Our question: which of 10 single layers has an effective electron mass of 0.42 mₑ, within 0.03 mₑ? We calculate the effective electron mass for one candidate at a time, with LDA in GPAW. The crystal structures were relaxed beforehand, with r2SCAN+rVV10.

The table below lists the band gap for each candidate. These values come from earlier calculations.

```
candidate,band gap (eV)
SnPS3,1.61
MoTeSe,1.28
SnPbTe2,0.89
GeSnSb4Te8,0.54
WTe2,1.07
Sb4Te3Se3,0.30
Ge5Sn3Se4S4,0.83
ScGe2SbS5,0.85
BN,4.51
CdH2O2,2.17
```

We can use a trend seen in single layers. Those with a larger band gap mostly have a larger effective electron mass.

We begin with BN. Its calculated effective electron mass is 0.81 mₑ. Too high, so the next pick has a smaller band gap. That is CdH2O2, at 2.17 eV, and it comes out at 0.43 mₑ. So this is the crystal that matches the target of 0.42 mₑ. The search ends.